Task: find, among 14 crystals that contain molybdenum, a crystal whose density is 6.9 g/cm³ (tolerance 0.3 g/cm³). Method: PBE, program: unnamed code, one candidate per run. For each candidate, the mean atomic mass is already available:

| candidate | structure | mean atomic mass (u) |
|---|---|---|
| Hf2Mo | P6/mmm | 150.98 |
| RhMo5 | P-3m1 | 97.11 |
| Ni3Mo2Si | Cmmm | 66.01 |
| Ru5Mo | P-62m | 100.22 |
| NbMo3Te8 | P-6m2 | 116.80 |
| Ru5Mo | P-6m2 | 100.22 |
| Ta2Mo | antifluorite | 152.62 |
| PtMo3Ge | P6_3/mmc | 111.11 |
| MoH6 | P-6m2 | 14.57 |
| MoGe2 | I4/mmm | 80.40 |
| Cu5Mo | P4/mmm | 68.95 |
| Mo2Si | I4_1/amd | 73.33 |
| Mo2H5 | F-43m | 28.13 |
| Ga2Mo | P6/mmm | 78.47 |

The choice is guided by earlier results for crystals that contain molybdenum: in these, a higher mean atomic mass mostly comes with a higher density.

First candidate: Ru5Mo (P-6m2), with 11.8 g/cm³.

The last result is too high, so the next candidate has a lower mean atomic mass: Mo2H5, with 28.13 u. It gives 6.6 g/cm³.

The result is within the tolerance, so this is the crystal that was looked for.